At what biaxial strain in the (010) plane does CaZn2Cu3 (Cmmm) reach a mean nearest-neighbour distance of 2.5458 Å, to within 0.0020 Å? To find out, we run PET-MAD-S 1.6 calculations in UPET at several settings. The settings available for a run are -3, -2, -1 and 0 %, and nothing in between.

To begin, we calculate at −2 %. The result is 2.5588 Å.

The current result is too high. It is known that stretching a crystal usually moves its atoms apart, so the search continues with −3 %. This gives 2.5470 Å. The result falls within the tolerance, which completes the search.